**Identifying a crystal with a specified density among crystals of three elements**

Among 10 crystals of three elements, one with a density of 6.1 g/cm³ within 0.3 g/cm³ is sought. Each candidate is calculated separately using PBEsol in the unnamed code.

Known values of mean atomic mass for each candidate are given in the table.

| candidate | structure | mean atomic mass (u) |
|---|---|---|
| Zn3SnO4 | Cm | 47.4 |
| ZnIn2Ni | P-3m1 | 88.4 |
| TaAl5Pt2 | I4/mmm | 88.3 |
| Zr3Si3N8 | R3 | 33.6 |
| ZrNbSi2 | P2_1/m | 60.1 |
| CuAu5Sn2 | Pmm2 | 160.7 |
| Na4PbO4 | P-1 | 40.4 |
| ZnPb2H6 | I4/mmm | 54.0 |
| Fe5Ni4Pt3 | Pm | 91.6 |
| HfGeO4 | F-43m | 52.5 |

Earlier results for crystals of three elements show that those with a higher mean atomic mass mostly have a higher density. This was used to guide the choice. The search begins with ZnPb2H6, which gives 8.0 g/cm³. The value exceeds the target. Next is Na4PbO4, whose mean atomic mass is lower, at 40.4 u. The result is 4.3 g/cm³. From the last two results, a linear estimate gives roughly 47.0 u for the mean atomic mass. The candidate left that comes nearest is Zn3SnO4 (47.4 u). It gives 6.1 g/cm³. The result matches the target of 6.1 g/cm³, so this is the crystal sought. The search took three runs.